# Pressure as a route to a target change in volume per atom in MoB2 (P6/mmm)

For MoB2 (P6/mmm), the aim is a change in volume per atom of -4.16 %, within 0.20 %, and the pressure needed for it is sought through calculations with PBEsol in GPAW. Runs could be performed at 5, 10, 15 and 20 GPa and at no other settings.

The search begins at 5 GPa, which gives -1.51 %. With the first run placed at the extreme end of the range and its result too high, the search could only move in one direction. 10 GPa was therefore tried next, giving -2.92 %.

The last two runs, joined by a straight line, point to about 14.4 GPa. The closest available setting, 15 GPa, gives -4.23 %. That result is within the tolerance, and no further runs were needed.